**Screening crystals with the half-Heusler structure that contain antimony for a target effective hole mass**

Using r2SCAN in VASP, candidates from 9 crystals with the half-Heusler structure that contain antimony are calculated one after another until one has an effective hole mass of 0.22 mₑ, within 0.02 mₑ. Candidates and their minimum direct gap, known from earlier calculations:

<table>
<tr><th>candidate</th><th>minimum direct gap (eV)</th></tr>
<tr><td>YNiSb</td><td>1.308</td></tr>
<tr><td>TiIrSb</td><td>1.955</td></tr>
<tr><td>TiCoSb</td><td>1.913</td></tr>
<tr><td>ScPtSb</td><td>1.043</td></tr>
<tr><td>LaPtSb</td><td>0.311</td></tr>
<tr><td>TiRhSb</td><td>1.835</td></tr>
<tr><td>ScPdSb</td><td>1.256</td></tr>
<tr><td>ZrIrSb</td><td>2.055</td></tr>
<tr><td>YPtSb</td><td>0.444</td></tr>
</table>

Among crystals with the half-Heusler structure that contain antimony, a larger minimum direct gap has mostly gone with a larger effective hole mass in earlier results, and the choice follows this. The first candidate is TiIrSb. Its effective hole mass comes out at 0.54 mₑ. Above the target. A smaller minimum direct gap is tried with ScPtSb (1.043 eV), which gives 0.21 mₑ. This crystal is the one looked for, found after two runs.